We look for an effective electron mass of 0.17 mₑ, within 0.02 mₑ, among 12 crystals that contain nitrogen. Each candidate is calculated in turn with LDA in CP2K. The minimum direct gap of each candidate is known from earlier calculations:

| candidate | structure | minimum direct gap (eV) |
|---|---|---|
| ScInN2 | Pmn2_1 | 1.72 |
| Sc5InN6 | C2/m | 1.43 |
| YScN2 | P-4m2 | 1.91 |
| YScAl2N4 | R-3m | 1.42 |
| ScIn2BN4 | Cm | 0.75 |
| Al2GaIn2N5 | Cm | 1.33 |
| InBN2 | Amm2 | 0.65 |
| Sc2AlInN4 | P2/m | 1.42 |
| AlIn2N3 | I-4m2 | 0.61 |
| AlBN2 | Pmc2_1 | 4.91 |
| Y2Sc5InN8 | C222 | 0.32 |
| YGaN2 | P-4m2 | 1.85 |

Earlier results for crystals that contain nitrogen show that those with a larger minimum direct gap mostly have a larger effective electron mass. This guides the choice of the next candidate.

First calculated: YGaN2, giving 0.23 mₑ.

Too high, so a smaller minimum direct gap is wanted next. Sc5InN6, with 1.43 eV, gives 0.32 mₑ.

Contrary to the rule of thumb, Sc5InN6 lands further from the target. The minimum direct gap is clearly not all that counts. We continue. Since the value lies above the target, we take AlIn2N3, whose minimum direct gap is smaller at 0.61 eV. Its result is 0.10 mₑ.

A straight line through the last two results puts the target at a minimum direct gap of about 0.87 eV. Of the crystals left, ScIn2BN4 comes nearest, at 0.75 eV, and gives 0.19 mₑ.

So this crystal meets the target 0.17 mₑ, and no further candidates need to be checked.